Question: which of 9 crystals that contain caesium reaches a volume per atom of 57.8 Å³, within 1.0 Å³? Candidates are taken one by one and calculated with SevenNet-l3i5 in SevenNet.

Each candidate's mean atomic mass is known beforehand:

```
candidate           mean atomic mass (u)
Cs2RbCl3 (I4/mmm)                  76.27
CsLaSn2O6 (I-42m)                  60.52
CsLaIrO4 (I4mm)                    75.43
CsTlCl3 (Fm-3m)                    88.73
CsLiTa2O6 (Fm-3m)                  59.77
Cs2RbI3 (I4/mmm)                  122.00
Cs2RbBr3 (I4/mmm)                  98.50
Cs2AgPBr6 (P4/mmm)                 88.41
Cs2RbF3 (I4/mmm)                   68.05
```

Among crystals that contain caesium, a higher mean atomic mass has mostly gone with a larger volume per atom in earlier results. The search uses this to pick candidates.

1. For CsLiTa2O6, the first candidate, the result is 13.3 Å³.
2. Below the target. Next is Cs2RbI3, with a mean atomic mass of 122.00 u, which is higher. The calculation gives 57.9 Å³.

Since this lies within the tolerance, the search ends with this crystal.